**Finding the pressure for a set volume per atom in MgSc2GeO6 (P2_1/c)**

Here, PBEsol calculations in the unnamed plane-wave code locate the pressure that gives MgSc2GeO6 (P2_1/c) a volume per atom of 9.716 Å³ to within 0.040 Å³. Runs are possible at 0, 5, 10 and 15 GPa only.

The initial setting is 0 GPa, and the result is 9.956 Å³. The current value is too high. It is known that pressure lowers the volume per atom. This points the search to 5 GPa, and the run there gives 9.688 Å³. The value falls within the tolerance of the target, which ends the search.